Finding a given refractive index among crystals of space group P-4m2

Calculations with PBEsol in Quantum ESPRESSO are used, one candidate at a time, to find which of 9 crystals of space group P-4m2 reaches a refractive index of 2.463, allowing 0.020.

For each candidate the band gap is already known from earlier calculations, and these values are collected in the following table.

| candidate | band gap (eV) |
|---|---|
| YAl2Ga3N6 | 1.66 |
| GaAl3N4 | 3.14 |
| Al4As3P | 1.22 |
| MgZnTe2 | 1.54 |
| ScAlN2 | 2.08 |
| HfSnO4 | 1.88 |
| MgCdTe2 | 1.41 |
| Zn2SeS | 1.55 |
| Be2SeS | 2.29 |

The choice is guided by earlier results for crystals of space group P-4m2, in which the refractive index mostly falls as the band gap rises.

The first candidate is MgZnTe2, with a calculated refractive index of 2.687. That is too high, so a crystal with a larger band gap is chosen next: HfSnO4, whose band gap is 1.88 eV. It gives 2.283. A linear estimate through the previous two points places the target at a band gap near 1.73 eV. Of the untried candidates, YAl2Ga3N6 with 1.66 eV lies closest and comes out at 2.453. With this the result falls inside the tolerance, which identifies the crystal that was looked for.